# Searching crystals of space group Pmm2 for a target minimum direct gap

Using PBE in VASP 6.6.1, we calculate the minimum direct gap of candidates from a set of 10 crystals of space group Pmm2, one at a time, until one lies within 0.10 eV of 1.90 eV. From earlier calculations we already know the volume per atom of every candidate. The values are collected here:

```json
[
  {"candidate": "Sr2ZrHfO6", "volume per atom (Å³)": 14.409},
  {"candidate": "Cd4TeSe2S", "volume per atom (Å³)": 30.285},
  {"candidate": "KLuTeSe", "volume per atom (Å³)": 42.589},
  {"candidate": "SrZrTiPbO6", "volume per atom (Å³)": 13.895},
  {"candidate": "Ba2ScTaO6", "volume per atom (Å³)": 14.489},
  {"candidate": "ScCuSeO", "volume per atom (Å³)": 16.426},
  {"candidate": "Ba2HfTiO6", "volume per atom (Å³)": 14.165},
  {"candidate": "Ti2SnPb3O9", "volume per atom (Å³)": 14.614},
  {"candidate": "AlGaSbP", "volume per atom (Å³)": 25.194},
  {"candidate": "Ga3InAs3P", "volume per atom (Å³)": 24.377}
]
```

The choice is guided by what earlier results show for crystals of space group Pmm2: where the volume per atom is larger, the minimum direct gap is mostly smaller.

First we calculate Cd4TeSe2S and get 0.33 eV.

We are below the target. The next crystal, Ti2SnPb3O9, has a smaller volume per atom (14.614 Å³) and gives 1.87 eV.

Its value is close enough to 1.90 eV, which makes it the crystal we wanted. The search took two runs.